To find the strain along [111] under uniaxial stress at which the density of CeO2 (fluorite) is 6.98 g/cm³, within 0.01 g/cm³, I ran a series of calculations with PET-OMat-S in UPET. Bear in mind that the calculations can be set up at 0, +1.5, +3 and +4.5 % and at no other settings.

My starting point was 0 %, and the result there was 7.01 g/cm³.
The value so far was too high, and since stretching a crystal usually lowers its density, the next setting had to lie on the side that corrects this. I chose +3 %, which gave 6.95 g/cm³.
A straight line through the last two runs reaches the target at about +1.5 %, and the nearest setting available is +1.5 %, which gave 6.98 g/cm³.
Since this lies within the tolerance, the search was complete after three runs.

All of the runs described so far are listed below, from first to last.

```
strain (%)  density (g/cm³)
0                      7.01
3                      6.95
1.5                    6.98
```